This entry seeks the thickness of a film with (110) faces at which ScN (rock salt) has a surface energy of 2.904 J/m². A deviation of 0.005 J/m² is accepted. The runs use PBEsol in VASP. Only the settings 6.3, 9.5, 12.7 and 15.8 Å are available for runs.

Starting at 9.5 Å gives a value of 2.852 J/m². This is too low. One run does not show which way to go. A second run at 6.3 Å gives 2.730 J/m².

The last step went the wrong way. The next run is on the other side, at 15.8 Å. It gives 2.902 J/m². This lies within the tolerance, and the search ends.